**Band gap across crystals that contain gallium and choice of a crystal with the wanted value**

Here the question is which of 13 crystals that contain gallium reaches a band gap of 1.4 eV within 0.2 eV, answered by calculating one candidate at a time with r2SCAN+D3(BJ) in GPAW. Before these calculations, the structures had been relaxed with PBE.

The mean atomic mass is already known for every candidate and is listed below.

| candidate | mean atomic mass (u) |
|---|---|
| AlGaInAs3 (P3m1) | 72.7 |
| Ga3InAs3P (Pmm2) | 72.5 |
| Ga6AsP5 (P3m1) | 54.0 |
| AlGaBiSb (P3m1) | 106.9 |
| AlGa3O6 (Cm) | 33.2 |
| Ga3AlN4 (Cm) | 36.5 |
| GaSbAsN (Pmm2) | 70.1 |
| BaNaGaF6 (P312) | 38.2 |
| LiGaF4 (R-3m) | 25.4 |
| AlGaCu2S4 (I-4) | 44.0 |
| GaP (R-3m) | 50.3 |
| GaN (WC type) | 41.9 |
| Ga2SbAs (R3m) | 84.0 |

The choice of candidates was guided by earlier results for crystals that contain gallium, in which those with a higher mean atomic mass mostly show a smaller band gap. The search opens with Ga2SbAs, whose band gap comes out at 0.0 eV. Since the value is below the target, the next choice is GaSbAsN, whose mean atomic mass is lower at 70.1 u. The result is 0.0 eV. Since the value falls short, a candidate with a lower mean atomic mass comes next. That is Ga6AsP5 (54.0 u), which gives 1.3 eV. Because this result lies within the tolerance, this crystal is the one sought, identified after three runs.